We searched 11 films with (110) faces for an ionisation energy of 6.637 eV within 0.100 eV, calculating one candidate at a time with LDA in SIESTA 5.4.2. Prior to these runs, each structure was relaxed with PBE.

Each candidate's band gap, from earlier calculations:

```
candidate     crystal structure                     film  band gap (eV)
ZnBeO2(110)               I-42d                    7.6 Å          2.692
TaAlO4(110)                C2/m                   10.9 Å          3.601
MgCO3(110)                 Pnma                    9.4 Å          3.572
MgSnAs2(110)              I-42d                    6.5 Å          0.490
Sc3InN4(110)             P4/mmm                    4.6 Å          0.972
HfSiO4(110)            I4_1/amd                    7.0 Å          3.988
MgO(110)                      –  14 Å, Mg at the surface          2.114
SnTe(110)             rock salt                    9.0 Å          0.596
MgSiN2(110)               I-42d                    4.9 Å          1.967
Sc4AlN5(110)             I4/mmm                    6.7 Å          0.422
GaCuSe2(110)              I-42d                    4.0 Å          1.867
```

The choice is guided by earlier results for films with (110) faces: where the band gap is larger, the ionisation energy is mostly higher.

1. Starting with HfSiO4(110), the ionisation energy comes out as 8.085 eV.
2. Too high. Next is ZnBeO2(110), with the smaller band gap of 2.692 eV, giving 6.682 eV.

The target, 6.637 eV, is met within tolerance, so the search ends with this crystal after two runs.